Search for the biaxial strain in the plane normal to [001] that gives ZrS2 (CdI2 type) a target width of the top valence band

Target: a width of the top valence band of 2.16 eV for ZrS2 (CdI2 type), within 0.01 eV, reached by adjusting the biaxial strain in the plane normal to [001]. Each run is a PBE+D3(BJ) calculation in the unnamed plane-wave code. The available settings are limited to -3, -2, -1, -0.5, 0, +0.5, +1, +1.5, +2, +2.5 and +3 %.

The search begins at +3 %, which gives 1.99 eV. The result from the first run, made at one end of the settings, is too low. The search is thus confined to one side, and +2 % follows. The value obtained is 2.02 eV. A straight line through the last two runs reaches the target at about -2.67 %. The nearest available setting, -3 %, gives 2.15 eV. This is within the tolerance of the target, and the search ends.

The runs are collected in the following table, in the order in which they were carried out.

```
strain (%),top valence band width (eV)
3,1.99
2,2.02
-3,2.15
```